The question here concerns Si7GeSnC7 (P3m1): what strain along [0001] under uniaxial stress brings its uniaxial stress to -3.3 GPa, give or take 0.3 GPa? Calculations with GFN1-xTB, carried out in tblite 0.8.0, provide the answer. Runs can be made at -1, -0.5, +0.5 and +1 %, but not at values in between or beyond these.

At -0.5 %, the initial run gives a value of -1.6 GPa.

The result up to this point is too high. It is known that more stretching needs more tensile stress, so the setting has to be shifted accordingly, and with -1 % the calculation gives -3.3 GPa.

That is within the tolerance around the target of -3.3 GPa, which brings the search to an end.